One at a time, 8 crystals of space group Pca2_1 are calculated with PBEsol in the unnamed code until one has a lattice parameter c of 6.078 Å, within 0.040 Å.

Each candidate comes with a known mean atomic mass, listed below.

| candidate | mean atomic mass (u) |
|---|---|
| ZnAlNO | 30.6 |
| TiS2 | 37.3 |
| PdSnS | 85.7 |
| HfSe2 | 112.1 |
| HfS2 | 80.9 |
| PdSeS | 72.5 |
| HfO2 | 70.2 |
| ZrO2 | 41.1 |

The choice is guided by earlier results for crystals of space group Pca2_1: where the mean atomic mass is higher, the lattice parameter c is mostly larger as well.

The first candidate is PdSeS, with a lattice parameter c of 5.621 Å.

Too low. Moving to a higher mean atomic mass, the next candidate is PdSnS (85.7 u), which yields 6.092 Å.

This crystal is the one looked for, found after two runs.